# Tuning the density of states near the Fermi level of TiN (rock salt) by thickness of a film with (110) faces

At which thickness of a film with (110) faces does the density of states near the Fermi level of TiN (rock salt) reach 0.381 states/eV per atom, within 0.008 states/eV per atom? PBEsol calculations in VASP answer this. No setting other than 4.5, 5.9, 7.4 and 8.9 Å can be run.

Starting point: 4.5 Å, giving 0.545 states/eV per atom. The first run used an end setting of the range and its result was too high, so only settings on one side remain. The next is 7.4 Å, which gives 0.493 states/eV per atom. The step was in the right direction but fell short. Continuing to 8.9 Å gives 0.385 states/eV per atom. The result is close enough to 0.381 states/eV per atom, and the search ends here.

Below are the runs described above, in order of execution.

| thickness (Å) | DOS within 0.2 eV of the Fermi level (states/eV per atom) |
|---|---|
| 4.5 | 0.545 |
| 7.4 | 0.493 |
| 8.9 | 0.385 |